### Finding a crystal with a target effective hole mass among crystals that contain tellurium

We want to find which of 13 crystals that contain tellurium has an effective hole mass of 0.140 mₑ, within 0.020 mₑ. We calculate the effective hole mass for one candidate at a time with r2SCAN in VASP 6.6.1. Each candidate's minimum direct gap is known from earlier calculations. The values are as follows.

| candidate | minimum direct gap (eV) |
|---|---|
| MgBeCd2Te4 (P3m1) | 1.736 |
| SrAg2Te2 (P-3m1) | 1.365 |
| RbYTeO (Pmm2) | 0.529 |
| Cd4TeSe2S (P-42m) | 0.948 |
| Pb4Te2SeS (P4/mmm) | 0.316 |
| Mg3TeSe2 (P6_3mc) | 2.364 |
| ZnCdHgTe3 (Cm) | 0.679 |
| Ba5TeSe4 (I4/m) | 2.344 |
| Cd4TeSeS2 (Cm) | 0.870 |
| AlGaCu2Te2Se2 (C2) | 0.858 |
| CsPt2Te3 (R-3m) | 0.842 |
| Ge4SnTe2Se3 (I4mm) | 0.513 |
| Cd3Te2S (Cm) | 0.709 |

Among crystals that contain tellurium, a larger minimum direct gap mostly goes with a larger effective hole mass, according to earlier results. This guides which candidate I pick next. We begin the search with CsPt2Te3. Its effective hole mass comes out as 0.789 mₑ. This is above the target, so we pick a crystal with a smaller minimum direct gap next: Pb4Te2SeS, with a minimum direct gap of 0.316 eV. It gives 0.107 mₑ. The last two results suggest, by a straight line, a minimum direct gap of about 0.341 eV for the target. Among the candidates left, Ge4SnTe2Se3 (0.513 eV) is nearest, and its result is 0.126 mₑ. This matches 0.140 mₑ within the tolerance, so the search ends here after three runs.